Problem: at which pressure does the volume per atom of CsPbI3 (cubic perovskite) reach 26.4 Å³, within 1.0 Å³? Calculations with PBE in the unnamed code answer this. At settings other than -1, 0, 7, 15, 30, 50, 75 and 100 GPa, no runs are possible.

A first calculation at 0 GPa yields 52.2 Å³. The value so far is too high. Since pressure lowers the volume per atom, the next setting is 30 GPa, which gives 29.9 Å³. Further in the same direction, at 50 GPa, the result is 26.3 Å³. The search therefore ends here, after three runs, with a result close enough to 26.4 Å³.